Finding a target defect formation energy among indium vacancies

The task is to find, among 11 indium vacancies, a crystal with a defect formation energy of 6.5 eV, within 0.2 eV. We calculate the defect formation energy for one candidate after another, with PBEsol in VASP.

From earlier calculations, the outward shift of the neighbours of each candidate is already known. The values are listed below.

| candidate | crystal structure | defect | mean outward shift of neighbours (Å) |
|---|---|---|---|
| Ga2In3As5 | R3m | In vacancy (site 2 of 3), cell of 29 atoms | −0.427 |
| GaInN2 | P3m1 | In vacancy (site 1 of 2), +2.4% biaxial strain in the (0001) plane, cell of 31 atoms | 0.150 |
| GaIn3Cu4O8 | P-3m1 | In vacancy (site 2 of 2), cell of 47 atoms | 0.243 |
| Al2InSb3 | Imm2 | In vacancy, cell of 29 atoms | −0.441 |
| InBiSe3 | – | In vacancy, sheet, cell of 19 atoms | 0.240 |
| InAg3 | Cu3Au type | In vacancy, cell of 31 atoms | −0.053 |
| AlIn2SbP2 | P-3m1 | In vacancy, cell of 23 atoms | 0.120 |
| In2SiGeO7 | Cm | In vacancy, cell of 32 atoms | 0.322 |
| GaIn3N4 | P-43m | In vacancy, cell of 31 atoms | 0.175 |
| AlIn5N6 | P3m1 | In vacancy (site 4 of 5), cell of 35 atoms | 0.185 |
| In3Sb2As | P3m1 | In vacancy (next to 3 As and 1 Sb), cell of 23 atoms | −0.308 |

Among indium vacancies, a larger outward shift of the neighbours has mostly gone together with a higher defect formation energy in earlier results. This helps us decide which candidate to try next. We begin with the In vacancy in GaInN2, which gives 6.2 eV. Since the value is too low, the next candidate should have a larger outward shift of the neighbours. We take the In vacancy in AlIn5N6, with 0.185 Å, which gives 6.5 eV. This is close enough to the target, so we have found the crystal in question.